## Reaching a target minimum optical phonon frequency in SiC (wurtzite) by adjusting the biaxial strain in the (0001) plane

For SiC (wurtzite), the aim is a minimum optical phonon frequency of 266.93 cm⁻¹, within 0.60 cm⁻¹. The biaxial strain in the (0001) plane is varied, and each setting is calculated with Vashishta in LAMMPS. No settings other than -1.5, -0.75, 0, +0.75 and +1.5 % can be run.

At +0.75 %, the first calculation gives 265.37 cm⁻¹. The value so far falls short of the target. To find the direction, a second run is made at -0.75 %, which gives 259.87 cm⁻¹. A linear estimate from the last two results points to about +1.18 %. The closest setting that can be used is +1.5 %. It yields 267.22 cm⁻¹. With 267.22 cm⁻¹ at +1.5 %, the target is met. The search ended after three runs.